**Finding a crystal with a given Debye temperature among crystals that contain lutetium**

The question is which of 11 crystals that contain lutetium has a Debye temperature of 639 K, within 10 K. It is answered by calculating the Debye temperature of the candidates one by one, with PET-OMAD-S in UPET 0.3.1. The table below gives the mean nearest-neighbour distance for each candidate, as obtained in earlier calculations.

```
candidate            mean nearest-neighbour distance (Å)
LuAl2 (cubic Laves)                                2.869
RbLuS2 (R-3m)                                      2.841
Lu3InPt3Sn2 (Amm2)                                 2.815
LuYMg6 (P4/mmm)                                    3.234
CsLuS2 (R-3m)                                      2.880
Lu3TiH8 (Pm-3m)                                    2.003
KLuS2 (R-3m)                                       2.804
LuCuS2 (P3m1)                                      2.362
Lu2ZrB6 (R-3m)                                     2.064
NaLuS2 (R-3m)                                      2.728
LuOF (R-3m)                                        2.261
```

For crystals that contain lutetium, the mean nearest-neighbour distance and the Debye temperature have mostly moved in opposite directions in earlier results: a larger mean nearest-neighbour distance went with a lower Debye temperature. The next candidate is chosen on this basis.

First, LuAl2 is calculated, and a value of 363 K is found.

The result lies below the target. For this reason Lu2ZrB6 is taken next, as its mean nearest-neighbour distance is smaller (2.064 Å). A value of 642 K is obtained.

With this crystal the target is reached, so no further candidates need to be calculated.